This experiment determines, with PBEsol in VASP, the biaxial strain in the (001) plane at which FePt3 (Cmmm) has a density within 0.1 g/cm³ of 18.3 g/cm³. The protocol allows calculations at 0, +1.5, +3 and +4.5 % and at no intermediate or further settings.

First setting: 0 %. Result: 18.6 g/cm³. At this stage the result is too high, and stretching a crystal usually lowers its density. Setting +3 % is therefore run next. It gives 17.8 g/cm³. Drawing a straight line through the two latest results puts the target near +1.1 %, so the next run is at +1.5 %. It gives 18.2 g/cm³. That lies within the tolerance, and no further runs are needed.